Search for the pressure that sets the volume per atom of PbAs2S4 (Pnma)

The aim is to find the pressure at which PbAs2S4 (Pnma) has a volume per atom of 21.821 Å³, within 0.200 Å³. The volume per atom is calculated with PBE in VASP. Calculations are available only at 0, 1.5, 3 and 6 GPa.

The first run, at 1.5 GPa, gives 22.188 Å³.

The value so far is too high. Since pressure lowers the volume per atom, the next setting is 6 GPa, which gives 20.219 Å³.

A straight line through the two latest runs meets the target at roughly 2.3 GPa. The next run is therefore at 3 GPa, the nearest available setting, giving 21.338 Å³.

Since 21.821 Å³ falls between the results for the neighbouring settings 1.5 GPa and 3 GPa, and neither result is within the tolerance, no setting is accepted. The closest is 1.5 GPa, with 22.188 Å³. A straight line through both results meets the target at about 2.1 GPa.

The table below lists all runs described above, in the order in which they were performed.

```
pressure (GPa)  volume per atom (Å³)
1.5                           22.188
6                             20.219
3                             21.338
```